The question is which of 12 crystals that contain carbon has a minimum direct gap within 0.1 eV of 2.9 eV. rev-vdW-DF2 calculations in VASP are done for one candidate at a time. For each candidate, the mean nearest-neighbour distance is already known from earlier calculations and is shown in the table.

| candidate | mean nearest-neighbour distance (Å) |
|---|---|
| SiC (R3m) | 1.8167 |
| TiSi3C4 (P3m1) | 1.9114 |
| GeSiC2 (P-3m1) | 1.8570 |
| SnC (P-6m2) | 2.0789 |
| CO2 (Cmce) | 1.1744 |
| B2SeC (P3m1) | 1.7478 |
| ZrSiC2 (P6_3mc) | 1.9787 |
| SiCO4 (Cmmm) | 1.6354 |
| MgC2 (rutile) | 1.5529 |
| B2SeC (R3m) | 1.7434 |
| Te2C (Pbcn) | 1.9253 |
| B2CO (P3m1) | 1.5709 |

For crystals that contain carbon, earlier results indicate that the minimum direct gap is mostly smaller when the mean nearest-neighbour distance is larger. This rule guided the next choice. For the first candidate, SiCO4, the result is 2.1 eV. Because the result is too low, MgC2 is calculated next, as its mean nearest-neighbour distance of 1.5529 Å is smaller. It gives 2.9 eV. The result matches the target of 2.9 eV, so this is the crystal sought. The search took two runs.